Worked solution: a target minimum direct gap among crystals of space group P3m1

Here I look among 10 crystals of space group P3m1 for one with a minimum direct gap of 2.62 eV within 0.10 eV, calculating each candidate in turn with PBE0@PBE in GPAW 26.7.0. All structures were first relaxed with PBEsol, and I used them as they were. The mean atomic mass of each candidate is already known and listed below.

| candidate | mean atomic mass (u) |
|---|---|
| Al3AsP2 | 36.30 |
| MgZnHgS3 | 64.41 |
| Ga3AsP2 | 57.67 |
| Zn3HgSeS3 | 71.49 |
| Mg6Cd2Se3S5 | 47.99 |
| In3AsP2 | 80.22 |
| B3AsP2 | 28.22 |
| GaAl3N4 | 25.84 |
| Cd3TeSe2 | 103.80 |
| Zn5CdS6 | 52.64 |

Earlier results for crystals of space group P3m1 show that those with a higher mean atomic mass mostly have a smaller minimum direct gap. I use this to choose the next candidate.

First I calculate In3AsP2: 1.54 eV. The result is below the target. Next I try Ga3AsP2, whose mean atomic mass is lower (57.67 u), and obtain 2.81 eV. A straight line through the last two results puts the target at a mean atomic mass of about 61.04 u. Of the crystals left, MgZnHgS3 comes nearest (64.41 u), and it gives 2.64 eV. This is the crystal I was looking for, found after three runs.